For FeCoB2 (Amm2), the biaxial strain in the (100) plane was sought at which the Fermi velocity equalled 2.110 ×10⁵ m/s to within 0.005 ×10⁵ m/s. The Fermi velocity was calculated with PBEsol using GPAW. No settings other than 0, +1, +2 and +3 % could be used for the runs.

A first calculation was carried out at 0 % and gave 1.980 ×10⁵ m/s. Since the first run already lay at an end of the range and fell below the target, the remaining choices lay on a single side. The search moved to +1 %, where the result was 2.066 ×10⁵ m/s. Since the last step had not gone far enough, the next run was made beyond it, at +2 %, yielding 2.113 ×10⁵ m/s. This met the target of 2.110 ×10⁵ m/s within the tolerance, and no further runs were made. Exactly 2.110 ×10⁵ m/s would be reached, by interpolation between the runs, at about +1.94 %.